Our question concerns FeMo (Cmme): for which strain along [100] under uniaxial stress is its density equal to 9.065 g/cm³, within a tolerance of 0.004 g/cm³? We answer it by calculation, using LAMMPS with EAM. The calculations can be carried out only at the following settings: -1, 0, +1 and +2 %.

Our starting point is 0 %, which gives 9.092 g/cm³. Our result is too high, and we use what is known to decide the next step. As stretching a crystal usually lowers its density, the appropriate setting is +1 %. With it we obtain 9.064 g/cm³. This is within the tolerance of the target, so the search ends here after two runs. An interpolation between the runs suggests that the value of exactly 9.065 g/cm³ corresponds to roughly +0.96 %.